Among 12 crystals of space group I-4m2, find one with a maximum zone-centre phonon frequency without LO shift of 225.83 cm⁻¹ to within 30.00 cm⁻¹. Each candidate needs its own PBEsol calculation in VASP 6.6.1. Each candidate's mean nearest-neighbour distance is already known from earlier work. Here they are.

\begin{tabular}{lr}
\hline
candidate & mean nearest-neighbour distance (Å) \\
\hline
Sc2H2C & 2.02 \\
VWC & 2.01 \\
HfSi2GeO8 & 1.70 \\
Zn3SeS2 & 2.35 \\
NbAl2Ni & 2.67 \\
NaLiLu2O4 & 2.21 \\
AlCuAu2 & 2.69 \\
TiAl2Ag & 2.75 \\
GaIn2AsP2 & 2.48 \\
Be5SeS4 & 2.11 \\
TaAlO4 & 1.93 \\
TlAuTe2 & 2.86 \\
\hline
\end{tabular}

Earlier work on crystals of space group I-4m2 helps here. In those crystals, the maximum zone-centre phonon frequency without LO shift mostly falls as the mean nearest-neighbour distance rises. So we pick candidates accordingly. Our first choice is TaAlO4. The calculation gives 731.98 cm⁻¹. This is above the target. Next comes Zn3SeS2, whose mean nearest-neighbour distance is larger: 2.35 Å. It gives 320.26 cm⁻¹. The last two results, joined by a straight line, point to a mean nearest-neighbour distance of roughly 2.45 Å. Next: GaIn2AsP2 (2.48 Å), result 326.82 cm⁻¹. The result for GaIn2AsP2 moved away from the target, against the rule of thumb. So the mean nearest-neighbour distance is not all that counts. We carry on. A larger mean nearest-neighbour distance should bring the value down. So we try AlCuAu2, at 2.69 Å. The result is 228.03 cm⁻¹. This is the crystal we were looking for.